This section searches 13 crystals that contain silicon for a density of 5.4 g/cm³, within 0.2 g/cm³. Calculations are done individually with VASP 6.6.1, using LDA. Known values of the mean atomic mass for all candidates are given in the following table.

```
candidate   structure  mean atomic mass (u)
SiO2              R32                 20.03
Co2PtSi6        P-3m1                 53.50
Si4Ge3Sn         Pmm2                 56.12
YNbSiGeO8       I-4m2                 34.21
ScCoSi           Pnma                 43.99
Mg2SiGeO6          R3                 24.53
Ni3PdSiGe3         Pm                 66.06
WMoSiN           Pmm2                 80.47
ZrTaSi4          Pmma                 64.09
CaZnSi2O6        C2/c                 25.76
SiGe5Sn2         Aem2                 78.58
Si3Ge5            R3m                 55.93
SiO2           P6_422                 20.03
```

The selection uses a trend from earlier results for crystals that contain silicon: where the mean atomic mass is higher, the density is mostly higher.

First run: SiO2 (P6_422), with a density of 2.4 g/cm³.

Too low. Moving to a higher mean atomic mass, the next run is ScCoSi (mean atomic mass 43.99 u), with a result of 5.3 g/cm³.

This is the required crystal. The search is complete after two runs.